The question is at which biaxial strain in the (001) plane the volume per atom of BaSrIrO4 (I4mm) reaches 15.30 Å³, within 0.02 Å³. Calculations with SevenNet-l3i5 in SevenNet 0.13.0 answer it. Calculations are available only at 0, +0.8, +1.6 and +2.4 %, so the answer must be chosen from these settings.

In the first run, at 0 %, the value obtained is 15.13 Å³. The value so far is too low. Since stretching a crystal usually gives it more volume, the next run uses +1.6 %, which gives 15.44 Å³.

From a linear estimate based on the last two runs, the target should lie near +0.88 %. The run at +0.8 %, the nearest available setting, gives 15.29 Å³. The target of 15.30 Å³ is thereby reached within the tolerance, after three runs in total.